Picking a crystal by its density of states near the Fermi level from crystals that contain ruthenium

Which of 12 crystals that contain ruthenium has a density of states near the Fermi level of 1.093 states/eV per atom, within 0.030 states/eV per atom? The density of states near the Fermi level is calculated with LAK in VASP 6.6.1, one candidate at a time. Table: mean nearest-neighbour distance of each candidate, from earlier calculations.

```
candidate           mean nearest-neighbour distance (Å)
SrCaRu2O6 (Fm-3m)                                2.1462
TaNbRu2 (I4/mmm)                                 2.7846
Al2NiRu (P4/mmm)                                 2.5605
Nb3Ru2C2N3 (Amm2)                                2.2175
HgRuP2 (R3m)                                     2.3273
Ta2Ni3Ru3 (Pmmm)                                 2.6557
Ru4AsP (P4mm)                                    2.3138
TiTaCo5Ru (Pmm2)                                 2.5671
YRu2Si2 (I4/mmm)                                 2.5424
RuMoN2 (P6_3/mmc)                                2.1665
NiRu3 (Pmm2)                                     2.6132
TaRu3 (Cu3Au type)                               2.7772
```

In earlier results for crystals that contain ruthenium, mean nearest-neighbour distances and densities of states near the Fermi level mostly rise together: a larger mean nearest-neighbour distance, a higher density of states near the Fermi level. The selection follows this trend.

Ru4AsP comes first and gives 0.928 states/eV per atom. Below the target. Next is YRu2Si2, whose mean nearest-neighbour distance is larger at 2.5424 Å, with a result of 0.461 states/eV per atom. With YRu2Si2 the result moved the wrong way, which shows that the mean nearest-neighbour distance does not account for everything. Since that is too low, TaRu3, with a larger mean nearest-neighbour distance of 2.7772 Å, is next. Result: 1.099 states/eV per atom. This is the crystal that was looked for. Total: three runs.